InSe (C2/m): share of In replaced by Al required for a target mean nearest-neighbour distance

We seek the share of In replaced by Al at which the mean nearest-neighbour distance of InSe (C2/m) reaches 2.679 Å within 0.010 Å, using calculations with r2SCAN+D3(BJ) in the unnamed code. The accessible settings are limited to 0, 25, 50, 75 and 100 %.

At 50 %, the first run yields 2.485 Å. Too low, but with one run the direction is unknown. A second run at 25 % gives 2.547 Å. The step was in the right direction but too short. Going further, to 0 %, gives 2.675 Å. The result matches the target of 2.679 Å within tolerance, and no further runs are needed.